We search for the strain along [100] under uniaxial stress at which the minimum direct gap of GaInO3 (Cmc2_1) reaches 2.10 eV within 0.01 eV, computing each run with MS-B86bl in VASP. Before these calculations, we relax the crystal structures with r2SCAN+D3(BJ). Runs are possible only at -1.5, -0.75, 0, +0.75 and +1.5 %, and the search therefore stays within this set.

We begin with a run at +0.75 %. It gives 2.00 eV. Too low. A single run gives no direction, so we add a run at +1.5 %, which yields 1.96 eV.

We turn back and try 0 % instead. The result is 2.03 eV. From a linear estimate through the last two points, the target lies at about -1.50 %. At the nearest setting, -1.5 %, we find 2.10 eV. This lies within the tolerance, and the search ends after four runs.